Which biaxial strain in the (001) plane brings the density of Ge2CO6 (C2) to 4.16 g/cm³, within 0.01 g/cm³, can be answered with PBEsol calculations in Quantum ESPRESSO 7.5, and that is what was done here. The calculations can only be done at -1.6, -0.8, 0, +0.8 and +1.6 %, not at values in between.

Starting at -0.8 %, the calculation yields 4.24 g/cm³. Because stretching a crystal usually lowers its density, a result that is too high points toward 0 %. Running that setting gives 4.20 g/cm³. Following a linear estimate based on the last two runs, the target lies near +0.80 %. The nearest available choice, +0.8 %, gives 4.16 g/cm³. The result is within the tolerance, which ends the search after three runs.